This memo tracks a search on ZrWN2 (P-6). The share of Zr replaced by Hf is varied until the maximum zone-centre vibration frequency is 521.76 cm⁻¹ within 2.00 cm⁻¹. All runs use MACE-MPA-0 in MACE. Runs are possible at 0, 33.3, 66.7 and 100 % only.

We begin at 100 % and get 545.72 cm⁻¹.

Too high on the first run, which used an end setting. The remaining settings all lie on one side. Next: 66.7 %. Result: 542.35 cm⁻¹.

Moving the right way, but not yet there. Next run: 33.3 %. It gives 520.38 cm⁻¹.

That meets the target of 521.76 cm⁻¹ within the tolerance. No further runs are needed.

Run log, in chronological order:

| share replaced (%) | max. vibration at Γ (cm⁻¹) |
|---|---|
| 100 | 545.72 |
| 66.7 | 542.35 |
| 33.3 | 520.38 |